This record addresses the following question: at which biaxial strain in the (001) plane does the effective electron mass of AlGa5P6 (Cm) reach 0.294 mₑ, within 0.003 mₑ? The answer is determined by calculations with PBEsol in CP2K 2026.2. The search is restricted to the computed settings, namely 0, +1.5, +3 and +4.5 %.

The run at 0 %, the first of the series, gives 0.189 mₑ.

A value that is too low at the outermost setting leaves only one direction open. This was the outcome of the first run, and the search continued with +3 %, which gave 0.287 mₑ.

Continuing in the same direction, the calculation at +4.5 % gives 0.295 mₑ.

The search therefore ends, having required three runs in total.

Between the calculated points, the value of 0.294 mₑ itself corresponds to approximately +4.31 %.